The goal is a minimum direct gap of 1.6 eV, to within 0.1 eV, among 8 crystals of four elements. Candidates are calculated one after another with HSE06@PBE in GPAW 26.7.0. Geometries come from an earlier relaxation with PBEsol. The mean atomic mass of each candidate is already known:

```
candidate     structure  mean atomic mass (u)
Ca3Nb4Pb3S16       C2/m                    63
HfSiSn2O8           I-4                    48
SrZr2SnO6        P4/mmm                    48
Li2TaNbO6          I4mm                    38
LiGePO4             I-4                    25
Zn2Pb2SeS3         P3m1                    90
SrLi2PbH6        P4/mmm                    31
PdPtSe2S2        P2_1/c                    87
```

Guide for the choice: in earlier results for crystals of four elements, the minimum direct gap was mostly smaller where the mean atomic mass was higher. First run: SrLi2PbH6, giving 3.2 eV. Above the target. Next is Ca3Nb4Pb3S16, whose mean atomic mass is higher at 63 u, with a result of 2.6 eV. Since that is too high, PdPtSe2S2, with a higher mean atomic mass of 87 u, is next. Result: 1.6 eV. This crystal matches the target value 1.6 eV, so the search stops after three runs.